### Strain normal to the plane of CsCdCl3 (cubic perovskite) as a function of biaxial strain in the (001) plane

The aim here is to find the biaxial strain in the (001) plane at which CsCdCl3 (cubic perovskite) has a strain normal to the plane of -1.72 %, within 0.20 %. The strain normal to the plane was calculated with r2SCAN+D3(BJ) in VASP 6.6.1. Only the settings -3, -1.5, +1.5 and +3 % are accessible in these calculations.

At -1.5 %, the first calculation yields 1.01 %.

At this point the value is too high. It is known that a crystal that is stretched in a plane usually gets thinner across it. Following this, we chose +3 %, which gives -1.81 %.

This is within the tolerance, so the search is complete.

An interpolation between the runs places the exact target of -1.72 % at about +2.86 %.